## Matching a required formation energy within crystals that contain caesium

This section searches 15 crystals that contain caesium for a formation energy of -2.065 eV/atom, with a tolerance of 0.050 eV/atom. Each candidate is calculated in turn with SevenNet-0 using SevenNet 0.13.0. The table below lists each candidate together with its mean atomic mass, which is known beforehand.

```
candidate     structure  mean atomic mass (u)
Cs5RbCl6          P-3m1                  80.2
CsMo2Se6          Fd-3m                  88.7
Cs3ZnBr5         I4/mcm                  96.0
Cs2LiLaBr6        Fm-3m                  89.1
Cs2CdPbBrCl5       Pmmm                  84.3
Cs3CdBr5         I4/mcm                 101.2
CsRbSnBr2Cl4      I-4m2                  71.0
CsRbLiInCl6         R3m                  55.3
CsLiTa2O6          Pmm2                  59.8
CsRbScInF6        F-43m                  49.2
CsRbSnBr6         F-43m                  90.7
CsNaF2             R-3m                  48.5
Cs2SnPbF6        P4/mmm                  70.6
CsPbF3             Amm2                  79.4
Cs3CoBr5         I4/mcm                  95.2
```

Earlier results for crystals that contain caesium show that those with a higher mean atomic mass mostly have a higher formation energy. This guides the choice of candidates.

Starting with Cs3CoBr5, the formation energy is found to be -1.457 eV/atom. To bring the value down, the next candidate is CsPbF3, with a lower mean atomic mass of 79.4 u. Its result is -2.517 eV/atom. The last two results, joined by a straight line, point to a mean atomic mass of about 86.1 u. Cs2CdPbBrCl5, with 84.3 u, is the closest remaining candidate and gives -1.545 eV/atom. A linear estimate from the last two results puts the target near a mean atomic mass of 81.7 u. The nearest remaining candidate is Cs5RbCl6 (80.2 u), which yields -2.031 eV/atom. This crystal matches the target -2.065 eV/atom, so the search stops here after four runs.